## Tuning the maximum zone-centre phonon frequency without LO shift of TiAlRu2 (P4/mmm) by changing the strain along [001] under uniaxial stress

Our goal was a maximum zone-centre phonon frequency without LO shift of 324 cm⁻¹, within 2 cm⁻¹, for TiAlRu2 (P4/mmm). The question was which strain along [001] under uniaxial stress gave this, and we found out by calculation with PBE in SIESTA. We could only run calculations at 0, +1, +2 and +3 %, so we limited the search to these settings.

The first run, at 0 %, gave 353 cm⁻¹. We had started at one end of the range, and the result there was already too high. Because no setting lay further out on that side, the search could only continue in the other direction. The next run used +2 % and returned 334 cm⁻¹. A straight line through the last two runs reached the target at about +3.1 %. The nearest setting available was +3 %, which gave 323 cm⁻¹. This was within the tolerance, so the search stopped here.